The aim is to find which of 11 crystals that contain calcium has an effective electron mass of 1.77 mₑ, within 0.04 mₑ. The effective electron mass is calculated with PBEsol in GPAW 26.7.0, one candidate at a time. Earlier calculations provide the minimum direct gaps below for the candidates.

```
candidate      structure  minimum direct gap (eV)
Ca3ReH7         P6_3/mmc                      1.3
CaMgC2O6             R-3                      5.5
Rb2Ca2SbAs          P4mm                      1.5
CaZnSe2             P3m1                      1.3
Ca4Bi2O           I4/mmm                      1.1
CaMgSi2O6            R-3                      5.2
CaPbC2O6             R-3                      4.2
Ca2Zn2SeS3          P3m1                      1.4
CaBr2               Pnnm                      4.5
Ca3BiCl3           Pm-3m                      1.7
CaMgZn2Sn2Se8         C2                      1.3
```

For crystals that contain calcium, earlier results show minimum direct gaps and effective electron masses rising together in most cases, and the choice of candidates follows this.

The first candidate is CaMgSi2O6, with an effective electron mass of 0.52 mₑ. Since the value falls short of the target, CaMgC2O6 follows, with a larger minimum direct gap (5.5 eV) and a result of 1.75 mₑ. This crystal satisfies the target within tolerance and is the one sought.